# Selecting among crystals that contain tin by band gap

Which of 14 crystals that contain tin has a band gap of 1.3 eV, within 0.3 eV? To answer this, the band gap is calculated with HSE06 in the unnamed plane-wave code for one candidate after another.

Earlier calculations give the mean nearest-neighbour distance of each candidate, as listed below.

```json
[
  {"candidate": "Ba2TiSnO6", "structure": "Fm-3m", "mean nearest-neighbour distance (Å)": 2.162},
  {"candidate": "Si3Sn3N8", "structure": "Imm2", "mean nearest-neighbour distance (Å)": 1.893},
  {"candidate": "InAu2Sn", "structure": "P-3m1", "mean nearest-neighbour distance (Å)": 2.828},
  {"candidate": "Sr2TiSnO6", "structure": "I4/m", "mean nearest-neighbour distance (Å)": 2.093},
  {"candidate": "Zr3SnO8", "structure": "I-42m", "mean nearest-neighbour distance (Å)": 2.031},
  {"candidate": "Li6SiSn2F18", "structure": "P3", "mean nearest-neighbour distance (Å)": 1.883},
  {"candidate": "Ba2ZrSnO6", "structure": "Fm-3m", "mean nearest-neighbour distance (Å)": 2.243},
  {"candidate": "Au5Sn", "structure": "R32", "mean nearest-neighbour distance (Å)": 2.930},
  {"candidate": "BaSn5", "structure": "P6/mmm", "mean nearest-neighbour distance (Å)": 3.167},
  {"candidate": "SnSiO4", "structure": "F-43m", "mean nearest-neighbour distance (Å)": 1.656},
  {"candidate": "Zn2Sn2SbP3", "structure": "C2", "mean nearest-neighbour distance (Å)": 2.462},
  {"candidate": "SnO2", "structure": "P4_2/nmc", "mean nearest-neighbour distance (Å)": 2.006},
  {"candidate": "Cu2ZnSnS4", "structure": "I-42m", "mean nearest-neighbour distance (Å)": 2.342},
  {"candidate": "Li6Si2SnF18", "structure": "P3", "mean nearest-neighbour distance (Å)": 1.813}
]
```

Since earlier results for crystals that contain tin mostly pair a larger mean nearest-neighbour distance with a smaller band gap, the mean nearest-neighbour distance of each candidate serves as a guide to its band gap.

The search begins with Zr3SnO8. Its band gap is 5.6 eV.

That is too high. A candidate with a larger mean nearest-neighbour distance is needed, so InAu2Sn (2.828 Å) comes next and gives 0.0 eV.

A straight line through the last two results puts the target at a mean nearest-neighbour distance of about 2.643 Å. Of the candidates left, Zn2Sn2SbP3 comes nearest, at 2.462 Å, and it gives 1.1 eV.

This crystal meets the requirement, and the search ends here.